Finding the thickness of a film with (001) faces that gives TiO2 (I4_1/amd) a chosen minimum direct gap

This section describes how I searched for the thickness of a film with (001) faces at which the minimum direct gap of TiO2 (I4_1/amd) equals 1.920 eV within 0.020 eV, with calculations at the PBEsol level in Quantum ESPRESSO 7.5. Only 4.8, 7.2, 9.6 and 11.9 Å can be used as settings.

The first run, at 9.6 Å, gives 1.832 eV. The first result lies below the target. To find out which way to go, I made a second run at 4.8 Å and obtained 2.166 eV. With the target between the values at 4.8 Å and 9.6 Å, I chose 7.2 Å, which lies between these settings, and obtained 1.919 eV. This is within the tolerance of the target, so I stopped the search here.

The following table gives the complete sequence of runs described above.

| thickness (Å) | minimum direct gap (eV) |
|---|---|
| 9.6 | 1.832 |
| 4.8 | 2.166 |
| 7.2 | 1.919 |